We want to know at which biaxial strain in the (001) plane the strain normal to the plane of GeO2 (C222_1) comes to -0.494 %, give or take 0.070 %. The calculations were done with PBEsol in VASP. I should say that runs are possible at -2, -1, +1 and +2 % and at nothing in between.

The first run, at +1 %, gave -0.249 %. Up to now the value is too high. It is known that a crystal that is stretched in a plane usually gets thinner across it. Following that, the search moves on to +2 %, where the result is -0.482 %. That meets the target within the tolerance, so there was no need to go further. In all, the search used two runs.